The question here is which pressure brings the density of Cd2TeSe (P3m1) to 6.4 g/cm³, within 0.1 g/cm³. We answer it with r2SCAN calculations in GPAW. The choice is limited to the settings that can actually be calculated, namely 0, 2, 4 and 8 GPa.

The search opens at 0 GPa, with a result of 5.6 g/cm³. The value so far is too low. Since pressure raises the density, the next setting to try is 4 GPa, which gives 6.1 g/cm³.

On a straight line through the last two points, the target sits at about 6.4 GPa. The closest setting available is 8 GPa, with a result of 6.4 g/cm³. With this result inside the tolerance, the search is complete after three runs.